### Looking through crystals of space group P1 for the right volume per atom

The task is to pick out, from 10 crystals of space group P1, one with a volume per atom of 47.8 Å³ within 0.7 Å³. The candidates are calculated singly with PBE in VASP.

Below is the mean atomic mass for every candidate, known before the search starts.

| candidate | mean atomic mass (u) |
|---|---|
| Si2B3 | 17.72 |
| Na4ICl3 | 40.65 |
| In | 114.82 |
| W3N2 | 115.91 |
| Zr3SnO8 | 43.36 |
| TlH4 | 41.68 |
| CoSi | 43.51 |
| Al2O3 | 20.39 |
| Si5Ge7 | 54.07 |
| KTmI4 | 119.27 |

We lean on earlier results for crystals of space group P1, in which a higher mean atomic mass mostly goes together with a larger volume per atom.

Our first calculation, for Na4ICl3, gives 26.4 Å³. The value is too low, so we went for W3N2, which has a higher mean atomic mass of 115.91 u. It gives 12.9 Å³. With W3N2, the value went the wrong way. So the mean atomic mass is only part of the picture, and we continue. Since we fell short, the next candidate is KTmI4, whose mean atomic mass is higher at 119.27 u. It comes out at 47.4 Å³. So this is the crystal we were looking for, and the search ends after three runs.